Target strain normal to the plane of ZrCu (CsCl type): scan over biaxial strain in the (111) plane

This search looked for the biaxial strain in the (111) plane at which ZrCu (CsCl type) had a strain normal to the plane of 3.4 %, within 0.3 %. All runs used PBE in GPAW 26.7.0. Calculations were possible only at -3, -1.5, +1.5 and +3 %, so the search was restricted to these settings.

The first run, at −1.5 %, gave 1.6 %. Because a crystal that is stretched in a plane usually gets thinner across it, a value that was too low pointed towards −3 %. The run at −3 % gave 3.5 %. That result was close enough to 3.4 %, so the search stopped after two runs.